For Ga5In3As8 (Cm) we are looking for the share of In replaced by Al that gives a lattice parameter b of 4.0666 Å, with a tolerance of 0.0070 Å. The calculations use LDA in CP2K. The settings we can run are 0, 33.3, 66.7 and 100 %, and those are the only ones available to us.

A first run at 100 % gives 3.9826 Å. Starting at the edge of the available settings gave a value below what we want. Nothing lies past that edge, so the search can only continue inward, with 66.7 %. That run gives 4.0155 Å.

The linear estimate from the last two runs is about 15 %. We take 0 %, the nearest setting we have, which gives 4.0829 Å. Now the target is bracketed by 0 % and 66.7 %. The next run is at 33.3 %, in between, and it gives 4.0501 Å. We end up with 0 % and 33.3 %, two neighbouring settings whose results bracket 4.0666 Å without either falling within the tolerance. The closer one is 0 %, at 4.0829 Å. A straight line between them crosses the target at about 17 %.